Which of 9 crystals that contain titanium has a formation energy of -1.7476 eV/atom, within 0.0900 eV/atom? The formation energy is calculated for one candidate at a time with PBEsol in GPAW 26.7.0. Candidates and their mean nearest-neighbour distance, from prior calculations:

```
candidate   structure  mean nearest-neighbour distance (Å)
Hf3Ti2Si3    P6_3/mcm                               2.6618
ZrTiPb2O6        I4mm                               2.0452
TiN         rock salt                               2.1052
TiWN2           P-6m2                               2.1274
TiTaGe2          Immm                               2.5978
TiNb2Cu6Pt       P4mm                               2.5678
TiVO3             R3c                               1.9668
TiMo3           Pm-3n                               2.5675
ZrTiN2          P-6m2                               2.1752
```

Earlier results for crystals that contain titanium show that those with a larger mean nearest-neighbour distance mostly have a higher formation energy. This guides the choice.

First calculated: TiVO3, at -2.6827 eV/atom. The value is below the target, so ZrTiN2 comes next. Its mean nearest-neighbour distance, 2.1752 Å, is larger, and its result is -1.8079 eV/atom. The target value -1.7476 eV/atom is met by this crystal, and the search stops.